For H4C4NO (C2/c), the aim is a density of 1.811 g/cm³, within 0.010 g/cm³. The pressure is varied, and each setting is calculated with r2SCAN+D3(BJ) in the unnamed plane-wave code. No settings other than 0, 1.5, 3 and 4.5 GPa can be run.

The first setting tried is 0 GPa. It gives 1.522 g/cm³.

So far the value is too low. The relevant fact is that pressure raises the density. Accordingly, 3 GPa is tried next. Its result is 1.739 g/cm³.

Drawing a straight line through the two latest points places the target near 4.0 GPa. The run is made at 4.5 GPa, the nearest available setting, and gives 1.809 g/cm³.

The target is reached at 4.5 GPa, where the value is 1.809 g/cm³. Altogether three runs were made.